The aim is the pressure at which TaAlRu2 (Heusler) has a minimum optical phonon frequency of 177 cm⁻¹, to within 1 cm⁻¹. Calculations use PET-OMat-S in UPET. Runs are restricted to 0, 5, 10 and 15 GPa, and the search is confined to these settings.

The search begins at 0 GPa, with a result of 168 cm⁻¹. The search began at the limit of the available settings, and the result there was too low. With only one direction left open, the next run took 10 GPa and returned 185 cm⁻¹. The last two runs, joined by a straight line, point to about 5.3 GPa. At 5 GPa, the nearest available setting, the result is 177 cm⁻¹. Since the result is within the tolerance, the search ends.

The table below lists every run described above, in the order in which they were made.

| pressure (GPa) | min. optical phonon at Γ (cm⁻¹) |
|---|---|
| 0 | 168 |
| 10 | 185 |
| 5 | 177 |